This entry records a search over pressure for BaSrPt2O6 (P-6m2). The target is a lattice parameter c of 5.46 Å, within 0.01 Å, and each run is a MACE-MPA-0+D3(BJ) calculation in MACE. The available runs cover 0, 2.5, 5 and 7.5 GPa and nothing in between.

At 0 GPa the result is 5.51 Å. At this point the value was too high, and it is known that pressure usually shortens the lattice parameters. Following that, I tried 5 GPa, which gave 5.42 Å. The linear estimate from the last two points is 2.8 GPa. I take 2.5 GPa as the nearest available setting. It gives 5.46 Å. This result meets the target within the tolerance, and three runs were enough.

Each run discussed in this entry appears in the following table, in the order it was made.

```
pressure (GPa)  c (Å)
0                5.51
5                5.42
2.5              5.46
```